### Screening films that contain phosphorus for a target ionisation energy

This page tracks a search through 12 films that contain phosphorus for an ionisation energy of 5.41 eV within 0.02 eV, with each candidate calculated separately in Quantum ESPRESSO 7.5 at the PBE level. Earlier calculations already give the band gap of each candidate, as listed in the table below.

```
candidate	crystal structure	film	band gap (eV)
Ga2InP3(110)	Cmc2_1	3.9 Å	2.125
Al5As4P(11-20)	R3m	8.0 Å	1.196
Ga3AsPN(11-20)	P3m1	7.5 Å	0.972
AlGa4P5(100)	I-4m2	3.9 Å	1.966
Ga6AsP5(100)	C2	11.8 Å	1.102
Ga2PN(11-20)	P3m1	3.6 Å	2.298
ZnSiAsP(11-20)	R3m	7.8 Å	0.150
Ga4As3P(11-20)	R3m	8.0 Å	1.130
Al3GaPN3(11-20)	P3m1	4.9 Å	1.387
Al3Ga2As3P2(100)	Imm2	4.0 Å	1.939
In2PN(11-20)	P3m1	3.9 Å	1.501
Ga5SbP4(100)	Imm2	4.0 Å	1.717
```

For films that contain phosphorus, earlier results suggest that the band gap and the ionisation energy mostly rise together, so those with a larger band gap tend to have a higher ionisation energy. This guides the choice. For Ga2PN(11-20), the first candidate, the calculation yields 5.44 eV. That is too high, so a crystal with a smaller band gap is next: Ga2InP3(110), whose band gap is 2.125 eV. It gives 5.65 eV. The value for Ga2InP3(110) moved against the expected direction, so the band gap is not all that counts here. We proceed with the remaining candidates. Because the result is too high, we choose In2PN(11-20) next, whose band gap of 1.501 eV is smaller. Its value is 5.33 eV. The linear estimate from the last two results is a band gap of about 1.657 eV, so we take Ga5SbP4(100), whose band gap of 1.717 eV is nearest among those left. It gives 5.42 eV. That matches the target of 5.41 eV closely enough, and this crystal is the one the search was after.